### Finding the strain along [110] under uniaxial stress that gives Pt2Si (I4/mmm) a chosen transverse strain

This example asks at which strain along [110] under uniaxial stress the transverse strain of Pt2Si (I4/mmm) equals -0.19 %, to within 0.05 %. We answer it by calculations in the unnamed code with HSE06. Calculations are available only at the following settings: -2, -1, +1 and +2 %.

We start at +2 % and obtain -0.47 %. The value so far is too low. Since a crystal that is stretched in one direction usually shrinks across it, the next setting should lie on the side this indicates, so we try +1 %. It gives -0.21 %. With this, the target of -0.19 % is met within the tolerance, and the search is complete.